Determination of the biaxial strain in the (001) plane required for a target density in TaAlO4 (C2/c)

Calculations at the PBEsol level with GPAW were used to find the biaxial strain in the (001) plane for which the density of TaAlO4 (C2/c) equals 7.87 g/cm³ to within 0.01 g/cm³. Runs can be performed only at the settings 0, +0.75, +1.5 and +2.25 %, and no intermediate values are accessible.

The first calculation, performed at 0 %, yielded 7.97 g/cm³.

The value obtained so far was too high. Since stretching a crystal usually lowers its density, the search moved to +1.5 %, which gave 7.87 g/cm³. The target of 7.87 g/cm³ is thus met within the tolerance, and the search was concluded after two runs.